Screening crystals of space group Cm for a target mean nearest-neighbour distance

This search covers 12 crystals of space group Cm. The target is a mean nearest-neighbour distance of 2.73 Å, with a tolerance of 0.02 Å, and I calculate the candidates singly with PET-OMAD-S in UPET 0.3.1.

Here is the mean atomic mass of every candidate, known in advance.

```
candidate    mean atomic mass (u)
Ga6Sb5P                      88.2
AlGa4InSb6                   95.9
Al3Ga2As2P3                  46.3
KLiAg6Se4                    84.1
Nb2As3P                      73.6
Al2In2As3P                   67.4
LaYSc2O6                     41.4
AlIn3AsP3                    67.4
In6Sb2As3P                   99.0
ZnCdHgS3                     79.1
V2W2B3C                      64.3
In2PN                        68.7
```

For crystals of space group Cm, the mean nearest-neighbour distance is mostly larger where the mean atomic mass is higher, according to earlier results. This guided my choice. Starting with AlGa4InSb6, I get 2.66 Å for the mean nearest-neighbour distance. The value is below the target. I therefore chose In6Sb2As3P, with its higher mean atomic mass of 99.0 u, and got 2.73 Å. This crystal is the one that matches the target of 2.73 Å, so the search is complete.